This section seeks the share of Sc replaced by Al at which ScN (rock salt) attains a band gap of 4.630 eV, to within 0.200 eV, using LDA as implemented in GPAW 26.7.0. Calculations are available only at 0, 25, 50, 75 and 100 %, so the answer can be given only in terms of these settings.

Starting at 0 %, the first run returns 0.000 eV.

The opening run used a setting at the limit of the range, and its value turned out to be too low. This left only one side of the range open, so the search moved on to 50 %, where the value was 0.513 eV.

The direction was right but the step was too small, so the search moves on to 75 %, where the result is 1.882 eV.

The last step went in the right direction but not far enough, so the next run is made further on, at 100 %, giving 4.619 eV.

This lies within the tolerance of the target, and the search therefore ends here.

All of the calculations mentioned in this section are gathered in the following table, which preserves the order in which they were made.

| share replaced (%) | band gap (eV) |
|---|---|
| 0 | 0.000 |
| 50 | 0.513 |
| 75 | 1.882 |
| 100 | 4.619 |